# A crystal with a set density among crystals that contain nitrogen

Search over 14 crystals that contain nitrogen. Target density: 5.15 g/cm³ within 0.30 g/cm³. Each candidate is a separate TM calculation in VASP 6.6.1. The mean atomic mass is already known for every candidate:

```
candidate	structure	mean atomic mass (u)
AlGa2N3	Imm2	34.74
TaN	WC type	97.48
YSc2InN4	Cmmm	43.71
ZrMo3CN3	Amm2	54.14
InN	zinc blende	64.41
InN	rock salt	64.41
HfTa2NbN4	Pmm2	86.17
HfInN2	P4/mmm	80.33
Zr4CN	Cmmm	65.15
MgZrN2	R-3m	35.89
YTaN2	P6_3/mmc	74.47
ScIn2N3	Immm	52.77
VMoN2	P-6m2	43.73
TaMoN2	Pmma	76.23
```

The search relies on earlier results for crystals that contain nitrogen. In these, the density is mostly higher where the mean atomic mass is higher. ScIn2N3 is calculated first. It gives 7.13 g/cm³. That is too high. Next comes a crystal with a lower mean atomic mass: VMoN2, at 43.73 u. It gives 7.77 g/cm³. VMoN2 went the wrong way. So the mean atomic mass alone does not decide the result. The search continues. With the value too high, AlGa2N3 follows, having a lower mean atomic mass of 34.74 u. It gives 5.20 g/cm³. This is the crystal the search was for. The search ends.